The question considered here is which biaxial strain in the (001) plane gives SrF2 (fluorite) a minimum direct gap of 6.81 eV, to within 0.01 eV. It is answered with PBE calculations carried out in Quantum ESPRESSO. The set of settings at which calculations were possible is limited to 0, +0.5, +1 and +1.5 %.

The starting point is 0 %, for which the calculation returns 6.94 eV. A value that is too high at an extreme setting leaves only one direction open. Accordingly, +0.5 % was examined next, and it gave 6.88 eV. A straight line through the last two results reaches the target at about +1.08 %. The nearest available setting is +1 %, which gives 6.81 eV. Since this agrees with the target of 6.81 eV to within the tolerance, the search concludes after three runs.